Log: screening crystals of three elements by degree of spin polarisation near the Fermi level

Question for this entry: which of the 11 crystals of three elements reaches a degree of spin polarisation near the Fermi level of 59.78 % (within 2.00 %)? Each candidate gets its own revTPSS calculation in VASP. The structures are not relaxed at this level. I took them from an r2SCAN relaxation done beforehand. Known beforehand for all candidates: the mean atomic mass, as follows.

| candidate | mean atomic mass (u) |
|---|---|
| Fe3Pd3Pt2 (P-4m2) | 109.62 |
| Ti3VN4 (Pm-3m) | 31.32 |
| CuRu2Sn (Heusler) | 96.10 |
| MnHO2 (Cmcm) | 21.99 |
| Fe4Co5Ni (P4/mmm) | 57.67 |
| Ti2TaCo6 (C222) | 70.03 |
| Fe3Ni3Pt2 (P-4m2) | 91.72 |
| Fe3Co2Pd (P-3m1) | 65.30 |
| MnPtSn (P4_2/mmc) | 122.91 |
| MnPtGe (P4_2/mmc) | 107.55 |
| MnCoPd6 (P4/mmm) | 94.05 |

For crystals of three elements, earlier results suggest that when the mean atomic mass is higher, the degree of spin polarisation near the Fermi level is mostly lower. That guides my next pick.

For Fe3Pd3Pt2, the first candidate, the result is 55.10 %. Below target. Next candidate: MnPtGe, mean atomic mass 107.55 u, which is lower. It gives 5.98 %. MnPtGe went the wrong way, contrary to the rule of thumb. Clearly the mean atomic mass is not the only factor. To bring the value up I chose Fe4Co5Ni, whose mean atomic mass of 57.67 u is lower. Its result is 58.55 %. The result for Fe4Co5Ni, 58.55 %, is close enough to 59.78 %. That took three runs.